Among 12 crystals that contain tellurium, the one with a band gap of 2.632 eV, within 0.100 eV, was sought. The band gap was calculated for one candidate at a time at the r2SCAN0 level with VASP 6.6.1. The atomic positions and cell parameters had been optimized with r2SCAN before these calculations were performed. The table below summarizes the mean atomic mass of the candidates, which was known prior to the search.

| candidate | structure | mean atomic mass (u) |
|---|---|---|
| Rb2TeBr6 | Fm-3m | 86 |
| ZnTe | wurtzite | 96 |
| HgTe | zinc blende | 164 |
| Cd2Pb3Te2Se3 | C2/m | 134 |
| Cd4TeSeS2 | Amm2 | 90 |
| Cu2HgSiTe4 | I-42m | 108 |
| Au2HgSiTe4 | I-42m | 142 |
| Cd4Te2SeS | P-42m | 102 |
| Zn3Te2S | P3m1 | 81 |
| Rb2TeCl6 | Fm-3m | 57 |
| InGe4Bi3Te10 | Pm | 128 |
| Li2HgSiTe4 | I-42m | 94 |

Candidates were selected with the help of earlier results for crystals that contain tellurium, which show that a higher mean atomic mass mostly coincides with a smaller band gap.

The calculation for Au2HgSiTe4, chosen as the first candidate, yielded 0.471 eV.

The result lay below the target. Accordingly, a candidate with a lower mean atomic mass was selected, namely Rb2TeBr6 (86 u), which gave 3.447 eV.

Fitting a straight line to the last two results pointed to a mean atomic mass of about 101 u. Next was Cd4Te2SeS, with 102 u, the nearest available. Result: 2.223 eV.

According to a linear estimate, the target corresponded to a mean atomic mass of about 97 u. The next candidate was ZnTe (96 u), which gave 3.262 eV.

The search did not yield the wanted crystal. According to the rule followed and the results collected, its mean atomic mass should lie between 96 u and 102 u. No candidate that remains untried has a mean atomic mass in this interval. The closest result was obtained for Cd4Te2SeS, for which 2.223 eV was computed.